Here we have 9 crystals that contain silicon. We want one whose net spin moment per atom is 0.69 μB, give or take 0.02 μB. The runs use LAK in VASP, one candidate at a time. The structures used here come from an earlier relaxation with PBEsol. The density of states near the Fermi level of every candidate is known from earlier calculations. Here they are.

| candidate | DOS within 0.2 eV of the Fermi level (states/eV per atom) |
|---|---|
| TiSiN (Pmn2_1) | 0.20 |
| ZrCoMoSi2 (I-4m2) | 0.63 |
| LuMnCoSi2 (I-4m2) | 0.43 |
| Hf2CoNi3Si4 (C222) | 0.39 |
| NdMn2Si2 (I4/mmm) | 0.60 |
| LaMn2Si2 (I4/mmm) | 0.59 |
| NbCrSiC (R3m) | 0.39 |
| YMn2Si2 (I4/mmm) | 0.50 |
| MnRu2Si (Heusler) | 0.52 |

We choose the next candidate with a rule from earlier results. For crystals that contain silicon, the net spin moment per atom is mostly larger when the density of states near the Fermi level is higher.

Our first choice is MnRu2Si. The calculated net spin moment per atom is 0.77 μB.

The result is too high. A crystal with a lower density of states near the Fermi level should help. We choose YMn2Si2, at 0.50 states/eV per atom, and get 0.88 μB.

The result for YMn2Si2 moved away from the target, against the rule of thumb. So the density of states near the Fermi level is not all that counts. We continue the search. Since the result is too high, Hf2CoNi3Si4 is chosen next for its lower density of states near the Fermi level of 0.39 states/eV per atom. It yields 0.15 μB.

A linear estimate through the two most recent results gives a density of states near the Fermi level of about 0.47 states/eV per atom. Of the candidates still available, LuMnCoSi2 lies nearest at 0.43 states/eV per atom, and its result is 0.69 μB.

We have found a match. LuMnCoSi2 gives 0.69 μB.